Finding the biaxial strain in the (001) plane that gives SnBr2 (Pnma) a chosen volume per atom

What biaxial strain in the (001) plane brings the volume per atom of SnBr2 (Pnma) to 30.44 Å³? We accept anything within 0.03 Å³ and find it with rev-vdW-DF2 calculations in VASP 6.6.1. The settings we can run are -3.6, -2.4, -1.2 and 0 %, and those are the only ones available to us.

A first run at 0 % gives 30.98 Å³. The value so far is too high. We know that stretching a crystal usually gives it more volume, so the next setting should be on the side this points to. That is -2.4 %, and it gives 30.44 Å³. That is within the tolerance, and the search stops after two runs.